Adjusting the share of Hg replaced by Zn to set the mean nearest-neighbour distance of HgS (zinc blende)

The question was at which share of Hg replaced by Zn the mean nearest-neighbour distance of HgS (zinc blende) would reach 2.39 Å, within 0.01 Å. Calculations with PBEsol in VASP 6.6.1 were used to answer it. Calculations could be performed at 0, 25, 50, 75 and 100 %, and at these settings alone.

Starting at 75 %, the calculation gave 2.36 Å. The value was too low. Since one run alone did not indicate the direction, a second one followed at 100 %, giving 2.32 Å. By a linear estimate through the last two points, the target lay at about 56 %. At 50 %, the nearest setting that could be used, the result was 2.39 Å. This result met the target of 2.39 Å within the tolerance, which ended the search after three runs.